For MgPbSeS (P-6m2), the biaxial strain in the (0001) plane is varied until the calculated mean nearest-neighbour distance equals 2.8114 Å within 0.0010 Å. All runs use PET-MAD-S 1.6+D3(BJ) in UPET 0.3.1. Only the following settings can be evaluated: -0.8, 0, +0.8 and +1.6 %.

An initial run is made at 0 % and gives 2.8026 Å.

The value so far is too low. Since stretching a crystal usually moves its atoms apart, the next run uses +0.8 %, which gives 2.8120 Å.

This meets the tolerance, and the search is complete after two runs.